To find a crystal among 14 crystals of space group I-4 with a minimum direct gap of 2.936 eV (within 0.090 eV), candidates were calculated one after another at the r2SCAN level using GPAW 26.7.0.

The table below gives the known mean atomic mass for all candidates.

| candidate | mean atomic mass (u) |
|---|---|
| Cd4HgTe5 | 128.8 |
| BPS4 | 28.3 |
| Al2CdS4 | 42.1 |
| Al4SeC2S | 30.4 |
| Al2CuAgTe4 | 92.0 |
| Al2CdTe4 | 96.7 |
| NaAuRe2O8 | 60.0 |
| Mg2GeSnP4 | 45.5 |
| Zn4HgTe5 | 110.0 |
| Na2HgI4 | 107.7 |
| ZrHfGe2O8 | 45.2 |
| AlGa4As5 | 68.0 |
| Ga2HgSe4 | 93.7 |
| Al2CdSe4 | 68.9 |

Earlier results for crystals of space group I-4 show that those with a higher mean atomic mass mostly have a smaller minimum direct gap. This guides the choice among the candidates.

For the first candidate, Mg2GeSnP4, the calculation gives 1.902 eV. With the result below the target, we turned to BPS4, whose mean atomic mass of 28.3 u is lower, and found 2.908 eV. With this result, the search has found the crystal it was looking for, after two runs.